## Films with (110) faces: selection by work function

Sought: a crystal, out of 11 films with (110) faces, whose work function is within 0.1 eV of 4.1 eV. Method: r2SCAN. Program: GPAW 26.7.0. One candidate per run. The mean nearest-neighbour distance of each candidate, known from earlier calculations, is listed below.

| candidate | crystal structure | film | mean nearest-neighbour distance (Å) |
|---|---|---|---|
| In2Ge(110) | antifluorite | 9.5 Å | 2.9070 |
| ScRh(110) | CsCl type | 13.5 Å | 2.7376 |
| HfO2(110) | P4_2/mnm | 3.5 Å | 2.0457 |
| ZnRu2Ge(110) | P4/mmm | 8.4 Å | 2.5436 |
| NaBi(110) | P4/mmm | 14.4 Å | 3.2741 |
| NiRu(110) | P4/mmm | 7.2 Å | 2.4836 |
| YN(110) | rock salt | 5.1 Å | 2.3657 |
| FeSi(110) | CsCl type | 5.8 Å | 2.3588 |
| RuGe(110) | CsCl type | 17.0 Å | 2.5594 |
| Si2GeC(110) | I-42d | 7.0 Å | 1.9834 |
| NbP(110) | I4_1md | 4.7 Å | 2.4884 |

Among films with (110) faces, a larger mean nearest-neighbour distance mostly goes with a smaller work function, according to earlier results. The choice of the next candidate follows this trend.

The search begins with NiRu(110), for which the calculated work function is 5.0 eV.

This is too high, so a crystal with a larger mean nearest-neighbour distance is next: In2Ge(110), with a mean nearest-neighbour distance of 2.9070 Å. It gives 4.2 eV.

This meets the target within the tolerance, and the search among the crystals ends here.